### Tuning the density of WO3 (P4/nmm) by biaxial strain in the (001) plane

We ask at which biaxial strain in the (001) plane the density of WO3 (P4/nmm) reaches 7.019 g/cm³, within 0.010 g/cm³. PBEsol calculations in VASP 6.6.1 answer this. Calculations are available only at -1.5, -0.75, 0, +0.75 and +1.5 %.

The first run, at 0 %, gives 6.905 g/cm³.

The current result is too low. It is known that stretching a crystal usually lowers its density. The search therefore moves to −0.75 %, which gives 6.962 g/cm³.

A straight line through the last two runs reaches the target at about −1.50 %. The nearest available setting is −1.5 %. It gives 7.016 g/cm³.

The target is reached within the tolerance. In total, three runs were made.